## Going through crystals that contain indium to match a mean nearest-neighbour distance

The goal is to find, among 12 crystals that contain indium, one with a mean nearest-neighbour distance of 2.5080 Å to within 0.0300 Å. We compute the mean nearest-neighbour distance candidate by candidate, using PBE in GPAW 26.7.0.

What we have to start with is the mean atomic mass of each one:

```
candidate     structure  mean atomic mass (u)
In2O3             P-3m1                    56
Al2InN3           P-3m1                    35
ScIn3O6              R3                    49
In2Ag               R3m                   113
AlGa6InAs8           Pm                    72
In5As4P              Cm                    90
AlInSbAs         Pmn2_1                    85
AlIn3As2P2           Pm                    73
AlIn3P4              Cm                    62
AlIn2As2P         I-4m2                    73
Mg2Sc2GaInC4      I-42m                    37
In8AuPd            C222                   122
```

We can lean on earlier results here. For crystals that contain indium, a higher mean atomic mass mostly comes with a larger mean nearest-neighbour distance.

First up is In5As4P, at 2.6359 Å.

That is too high, so a crystal with a lower mean atomic mass comes next: AlIn3As2P2, with a mean atomic mass of 73 u. It gives 2.5134 Å.

So the search is over, since this crystal is the one being looked for.